We have 11 crystals of space group I-4 that contain nitrogen and want one whose minimum direct gap is 0.91 eV, give or take 0.10 eV. We calculate the minimum direct gap for one candidate after another with PBEsol in VASP. We know the formation energy of every candidate from earlier calculations. The table shows them.

| candidate | formation energy (eV/atom) |
|---|---|
| Zn2GaPN4 | -0.5741 |
| ZrSi5N8 | -1.1166 |
| Zn2AlPN4 | -0.8098 |
| AlGaIn2N4 | -0.5226 |
| HfGe5N8 | -0.3450 |
| MgIn2GeN4 | -0.3440 |
| YGa2InN4 | -0.6451 |
| Ca2TiGeN4 | -1.0911 |
| Zn2InPN4 | -0.3890 |
| MgGa2GeN4 | -0.6357 |
| YAlGa2N4 | -0.9683 |

Earlier results for crystals of space group I-4 that contain nitrogen show that those with a higher formation energy mostly have a smaller minimum direct gap. We use that to pick which candidate to try.

We start with Ca2TiGeN4, and its minimum direct gap comes out at 2.95 eV. Too high. We move to a higher formation energy and take Zn2InPN4, whose formation energy is -0.3890 eV/atom. It gives 1.87 eV. The result is above the target, so we go for a higher formation energy. With MgIn2GeN4, at -0.3440 eV/atom, we get 0.87 eV. This crystal fits 0.91 eV, and the search ends here after three runs.